Matching a target effective electron mass within crystals of three elements

Among 13 crystals of three elements, we look for an effective electron mass of 0.63 mₑ, within 0.02 mₑ, by computing one candidate at a time with PW91 in GPAW. Before computing these values, we optimize the structures with r2SCAN. Earlier calculations give the following values of band gap for the candidates.

| candidate | band gap (eV) |
|---|---|
| HfSiC2 (P3m1) | 1.3 |
| ScInO3 (R32) | 2.9 |
| Ga2HgS4 (Aem2) | 1.1 |
| SiGeO4 (C2) | 4.2 |
| Zn2SeS (P3m1) | 1.4 |
| MgGeN2 (Pna2_1) | 2.9 |
| Al4SbAs3 (P3m1) | 0.6 |
| YInN2 (P3m1) | 1.2 |
| ZnSiN2 (P3m1) | 0.8 |
| CdSnO2 (P2_1/m) | 0.6 |
| SnSiO4 (C2) | 2.7 |
| ScAlN2 (Cm) | 2.7 |
| Cd4Te3Se (P3m1) | 0.3 |

In earlier results for crystals of three elements, crystals with a larger band gap mostly show a larger effective electron mass. The search relies on this trend. CdSnO2 comes first, with a calculated effective electron mass of 0.43 mₑ. Since the result is too low, the next candidate has a larger band gap. Zn2SeS (1.4 eV) gives 0.13 mₑ. Against expectation, the result for Zn2SeS is further from the target, so the band gap gives only partial guidance. We keep searching. To bring the value up, we move to SiGeO4, which has a larger band gap (4.2 eV). Its result is 0.63 mₑ. With this result inside the tolerance, the search identifies this crystal and concludes after three runs.